The question is at which pressure the lattice parameter a of SrIrPb2O6 (Fm-3m) comes to 8.226 Å, within 0.010 Å. The runs use PBEsol in GPAW. The choice of setting is limited to 0, 3, 6, 9 and 12 GPa.

Run 1 is at 0 GPa. It gives 8.409 Å. Result so far: too high. From physics, pressure usually shortens the lattice parameters. The search therefore continues with 3 GPa, which gives 8.342 Å. A linear estimate from the last two runs gives about 8.2 GPa. The run is made at 9 GPa, the nearest setting. Result: 8.230 Å. This matches 8.226 Å within the tolerance. The search stops after three runs.